At which biaxial strain in the (001) plane does the bulk modulus of BN (zinc blende) come to 419.9 GPa, within 6.0 GPa? We answer this with calculations using PBEsol in Quantum ESPRESSO. The setup permits runs at -4.5, -3, -1.5 and 0 %. No intermediate or further settings enter the calculation.

We begin with a run at 0 %. It gives 385.6 GPa. With the first setting at the edge of the range and its value too low, the search has only one direction to go. It proceeds to -1.5 %, which gives 419.6 GPa. The result meets the target of 419.9 GPa within the tolerance, so the search stops here.